Calculations with PBE in GPAW are used to find the strain along [0001] under uniaxial stress that gives AlGaBi2 (P3m1) a density of 6.54 g/cm³, with a tolerance of 0.01 g/cm³. Runs are available at -4.5, -3, -1.5 and 0 % and at no intermediate or further settings.

The first calculation is done at -1.5 % and gives 6.48 g/cm³. The result so far is too low. Since stretching a crystal usually lowers its density, the next run used -4.5 %, which gave 6.59 g/cm³.

The straight line through the two most recent results crosses the target at about -3.1 %. At -3 %, the nearest setting available, the result is 6.54 g/cm³. This is within the tolerance, so the search ends after three runs.